Target: a lattice parameter c of 7.6777 Å for Co4Si3Ge (R3), within 0.0080 Å. Setting varied: pressure. Each run is calculated with r2SCAN in VASP 6.6.1. The workflow accepts 0, 4, 8 and 16 GPa as settings and no others.

The search starts at 0 GPa, where the result is 7.7149 Å. The current value is too high. Since pressure usually shortens the lattice parameters, the next run uses 8 GPa, which gives 7.6343 Å. From the last two runs, a linear estimate places the target at about 3.7 GPa. At 4 GPa, the nearest setting available, the result is 7.6733 Å. This value is close enough to the target, and the search stops here.